Biaxial strain in the (001) plane as a control on the mean nearest-neighbour distance of Al2Os (I4/mmm)

Which biaxial strain in the (001) plane gives Al2Os (I4/mmm) a mean nearest-neighbour distance of 2.609 Å, within 0.003 Å? We answer this with PBE calculations in Quantum ESPRESSO. Here the calculation accepts only a few settings, namely -1.6, -0.8, 0, +0.8 and +1.6 %.

We start with 0 % and obtain 2.625 Å.

The last value is too high, and stretching a crystal usually moves its atoms apart. So we step to -0.8 %, where the calculation returns 2.611 Å.

This result meets the target within the tolerance, and the search ends.